# Searching crystals of two elements for a target Fermi velocity

Which of 9 crystals of two elements has a Fermi velocity of 9.74 ×10⁵ m/s, within 0.20 ×10⁵ m/s? You calculate the Fermi velocity for one candidate at a time with BLYP in Quantum ESPRESSO 7.5.

We start from known values. The next table gives the mean nearest-neighbour distance of each candidate from earlier work.

| candidate | mean nearest-neighbour distance (Å) |
|---|---|
| VC (P6_3/mmc) | 2.0208 |
| ZrN (rock salt) | 2.3261 |
| HfN (rock salt) | 2.2954 |
| NbC (P6_3/mmc) | 2.1670 |
| TiH2 (fluorite) | 1.9374 |
| TaC (P6_3/mmc) | 2.1642 |
| TiC (rock salt) | 2.1912 |
| HfRu (CsCl type) | 2.8444 |
| TiN (rock salt) | 2.1488 |

We pick candidates with a simple rule that holds for crystals of two elements: a larger mean nearest-neighbour distance usually comes with a higher Fermi velocity. TaC comes first, with a Fermi velocity of 6.03 ×10⁵ m/s. To raise the value, you take ZrN, with a larger mean nearest-neighbour distance (2.3261 Å), and obtain 9.62 ×10⁵ m/s. That matches the target of 9.74 ×10⁵ m/s, and the search ends after two runs.